### In2O3 (R-3c): band gap against biaxial strain in the (0001) plane

Task: find the biaxial strain in the (0001) plane at which In2O3 (R-3c) has a band gap of 0.61 eV, within 0.03 eV. The runs use PBE in VASP 6.6.1. We can run the calculation at 0, +1.2, +2.4 and +3.6 % only.

The first run is at 0 %. It gives 0.94 eV. Run one used an end setting and came out too high. That leaves settings on one side only. Next is +2.4 %, which gives 0.67 eV. The direction was right, but the step was too short. So we go on to +3.6 %. The result is 0.51 eV. No available setting hits 0.61 eV. It lies between the results for +2.4 % and +3.6 %, and both are outside the tolerance. The best is +2.4 %, with 0.67 eV. A straight line between the two results gives about +2.9 %.